Which of 9 crystals that contain nickel has a maximum instantaneous d-shell moment of 1.4 μB within 0.1 μB is determined by PBEsol+DMFT calculations in w2dynamics 1.1.5 on the bands of Quantum ESPRESSO 7.5, one candidate at a time. Structural relaxation preceded these calculations and was done with PBEsol. The DMFT results are for the paramagnetic state at 600 K. Each candidate's maximum lasting d-shell moment, as obtained in earlier calculations, is given in the table.

| candidate | structure | max. lasting moment of a d shell (μB) |
|---|---|---|
| Fe3Ni | C2/m | 1.6 |
| Ni2Ir7 | P-31m | 0.1 |
| Co2NiPt | P4/mmm | 1.2 |
| Ni3Sn | Cu3Au type | 0.1 |
| FeNi | P4/mmm | 2.1 |
| CaCoNiSi2 | I-4m2 | 0.3 |
| NiCl3 | R-3c | 0.7 |
| Fe2CoNi4Pd | P4/mmm | 2.6 |
| InNi3N | Pm-3m | 0.0 |

Among crystals that contain nickel, a larger maximum lasting d-shell moment has mostly gone with a larger maximum instantaneous d-shell moment in earlier results. The search uses this as a guide.

We start with InNi3N, which gives 1.0 μB. Too low, so we move to a larger maximum lasting d-shell moment: NiCl3, with 0.7 μB, gives 1.4 μB. This is within tolerance of the target, 1.4 μB, so this crystal is the one sought. The search took two runs.